At what biaxial strain in the (0001) plane does the minimum direct gap of ZrSiC2 (P3m1) come to 0.91 eV, within 0.01 eV? Calculations with PBEsol in VASP will settle this. We should keep in mind that runs can only be made at the following settings: -1.6, -0.8, 0, +0.8 and +1.6 %.

The first calculation is done at 0 %. It gives 0.94 eV. The result lies above the target, and one run alone does not tell us the direction. At +1.6 % we get 0.98 eV.

The step led away from the target, so we switch to −1.6 % on the other side, which gives 0.88 eV. Treating the last two runs as lying on a straight line, the target falls at about −0.64 %. At −0.8 %, the nearest available setting, we find 0.91 eV. With this the target of 0.91 eV is reached within the tolerance, and the search ends after four runs.